Calculations with PBE in SIESTA 5.4.2 were used to determine the pressure for which V2O3 (R-3m) reaches a density of 2.98 g/cm³, within 0.03 g/cm³. Calculations are available only at 0, 2, 4 and 8 GPa, so the answer is limited to these settings.

Starting at 0 GPa, we obtain 2.70 g/cm³. So far the result is too low. Because pressure raises the density, the search continued with 2 GPa and obtained 2.84 g/cm³. The last two runs, joined by a straight line, suggest roughly 4.0 GPa, and the nearest setting we could use, 4 GPa, yields 3.00 g/cm³. This is within the tolerance, which ends the search after three runs.

A complete list of these runs, in the order in which they were made, is given in the table that follows.

| pressure (GPa) | density (g/cm³) |
|---|---|
| 0 | 2.70 |
| 2 | 2.84 |
| 4 | 3.00 |